Which share of P replaced by As gives ThP (CsCl type) a density of 10.280 g/cm³, to within 0.040 g/cm³? r2SCAN runs in the unnamed plane-wave code settle this. The accessible settings are limited to 0, 25, 50, 75 and 100 %.

The first run, at 50 %, gives 10.091 g/cm³.
The result falls short of the target. A second run, at 100 %, shows the direction and gives 10.471 g/cm³.
The last two runs give a linear estimate of about 75 %. At 75 %, the nearest available setting, the result is 10.283 g/cm³.
This lies within the tolerance of the target, so no further run is needed. Total: three runs.